## Searching among crystals of space group Pm for a chosen refractive index

This study searches among 12 crystals of space group Pm for one with a refractive index of 2.45, to within 0.03, calculating candidates one by one with r2SCAN in the unnamed code. For each candidate, the band gap has been computed before. The following table lists these values.

```json
[
  {"candidate": "Si7PbC8", "band gap (eV)": 1.22},
  {"candidate": "MgZnCd2Te4", "band gap (eV)": 1.58},
  {"candidate": "Al2GaB5N8", "band gap (eV)": 4.71},
  {"candidate": "Li2YSbTe3Se", "band gap (eV)": 1.13},
  {"candidate": "Al5In3N8", "band gap (eV)": 2.06},
  {"candidate": "Al2Cu2S3O", "band gap (eV)": 1.07},
  {"candidate": "Si7SnC8", "band gap (eV)": 1.84},
  {"candidate": "Al5Ga3N8", "band gap (eV)": 3.78},
  {"candidate": "Cs2AsPH4O8", "band gap (eV)": 5.11},
  {"candidate": "Si3GeSn2N8", "band gap (eV)": 2.48},
  {"candidate": "Cs4Sn4BrCl11", "band gap (eV)": 3.37},
  {"candidate": "Si7GeC8", "band gap (eV)": 2.37}
]
```

Previous work on crystals of space group Pm indicates that a larger band gap usually accompanies a lower refractive index. This relation helps decide which candidate to try next.

For Si7PbC8, the first candidate, the result is 2.72.

Since the last result is too high, Al5In3N8 is chosen next for its larger band gap of 2.06 eV. The calculation gives 2.27.

Joining the last two results with a straight line points to a band gap of about 1.72 eV. Among those still untried, Si7SnC8 (1.84 eV) is nearest, and its result is 2.64.

The closest that any computed crystal came was 2.27, for Al5In3N8. The earlier results and the search rule suggest that a crystal meeting the target of 2.45 would have a band gap between 1.84 eV and 2.06 eV. As no untried candidate lies between these two values, the search ends at this point with no crystal found.